## Searching crystals that contain oxygen for a target band gap

Out of 12 crystals that contain oxygen, we look for one with a band gap of 1.7 eV, within 0.1 eV, and compute the band gap one candidate at a time with LDA in the unnamed plane-wave code. For each candidate, the mean atomic mass is already known. Here it is:

\begin{tabular}{lr}
\hline
candidate & mean atomic mass (u) \\
\hline
AgO (zinc blende) & 61.93 \\
MgO (R-3m) & 20.15 \\
NaNbO3 (Pm-3m) & 32.78 \\
SnO2 (Pnma) & 50.24 \\
CaMoO4 (I4\_1/a) & 33.34 \\
In2O3 (R-3c) & 55.53 \\
CaO (P6\_3/mmc) & 28.04 \\
SnO2 (I-42d) & 50.24 \\
SrO (CsCl type) & 51.81 \\
TiO2 (Pnma) & 26.62 \\
CaTiO3 (Cmcm) & 27.19 \\
SrSnO3 (Pm-3m) & 50.87 \\
\hline
\end{tabular}

If we look at earlier results for crystals that contain oxygen, a higher mean atomic mass mostly comes with a smaller band gap. We choose the next candidate with that in mind.

The first candidate is CaTiO3, which gives 2.2 eV.

Too high. We move to a higher mean atomic mass and take NaNbO3, whose mean atomic mass is 32.78 u. It gives 1.7 eV.

That matches what we want, so this crystal is our answer.